Search among crystals that contain silicon for a target band gap

Among 10 crystals that contain silicon, a band gap of 2.77 eV, within 0.20 eV, is sought. Each candidate is calculated in turn with HSEsol in VASP 6.6.1. The structures used here were relaxed with PBE in advance. The mean atomic mass of each candidate is already known:

```
candidate       structure  mean atomic mass (u)
SiO2             P6_3/mmc                 20.03
Si2GeSnO8              P1                 31.29
K2CdSiSe4             I-4                 66.82
Mg4SiGe            P4/mmm                 32.99
Sr2Si                Pnma                 67.78
SiGe                P-6m2                 50.36
HfSi2N4                Cc                 41.53
HfSi2Ge2Sn3O16       Pmm2                 41.33
Si2GeSnO8            Cmm2                 31.29
SiGeN2O                Cc                 28.95
```

Among crystals that contain silicon, those with a higher mean atomic mass have mostly had a smaller band gap in earlier results, and the search uses this.

The search starts with Si2GeSnO8 (Cmm2), which gives 3.95 eV. This is too high, so the next candidate has a higher mean atomic mass: HfSi2Ge2Sn3O16, with 41.33 u. It gives 3.15 eV. Drawing a straight line through the two most recent results points to a mean atomic mass of roughly 46.10 u. Among the candidates left, SiGe lies closest, at 50.36 u, and its calculation returned 0.66 eV. Following a linear estimate, the target should lie at a mean atomic mass of about 42.71 u. No remaining crystal is closer to this than HfSi2N4, at 41.53 u. Its result is 2.95 eV. This meets the target within the tolerance, so the search ends here with this crystal.